To identify which of 11 crystals that contain sodium had a static permittivity of 5.69 within 0.20, the candidates were calculated individually with PBEsol in VASP. The table below gives the minimum direct gap of every candidate, as known from previous calculations.

```
candidate             minimum direct gap (eV)
Na2SO4 (Fddd)                             5.1
NaO (P-62m)                               2.3
Na2SnO3 (Cmcm)                            2.1
Na3CaYSe4 (P-43m)                         2.7
NaIO4 (I4_1/a)                            1.8
Na4SeS (P4/mmm)                           2.2
NaPF6 (R-3)                               7.4
Na5Br2Cl3 (C2/m)                          4.5
NaSrP (half-Heusler)                      1.8
Na2GaH4ClO4 (P4/nmm)                      4.1
Na3LiBr4 (P-43m)                          4.2
```

For crystals that contain sodium, previous results indicated that the minimum direct gap and the static permittivity mostly moved in opposite directions, those with a larger minimum direct gap having a lower static permittivity. This informed the selection.

1. The search began with NaSrP, which gave a static permittivity of 10.11.
2. Being too high, the result led to the choice of Na5Br2Cl3, a crystal with a larger minimum direct gap of 4.5 eV, which yielded 6.39.
3. A linear estimate based on the last two results gave a minimum direct gap of about 5.0 eV. The candidate Na2SO4, with 5.1 eV, was closest and resulted in 5.73.

The crystal was therefore the one sought, and the search concluded.